For LiNbS3 (R3c), we search for the biaxial strain in the (0001) plane that gives a band gap of 0.805 eV within 0.007 eV, calculating each setting with PBE in SIESTA 5.4.2. Before the calculations, all structures were relaxed with a different method, r2SCAN. Keep in mind that calculations are available only at -4.5, -3, -1.5 and 0 %, so the answer has to be one of these settings.

We start at 0 % and obtain 0.850 eV. Result of the first run, at an extreme setting: too high. Settings on one side are therefore excluded, and −3 % is run next. It gives 0.763 eV. Fitting a straight line to the last two results suggests −1.6 %. Rounding to the nearest available setting, we run −1.5 % and get 0.809 eV. The result lies within the tolerance, and we are done.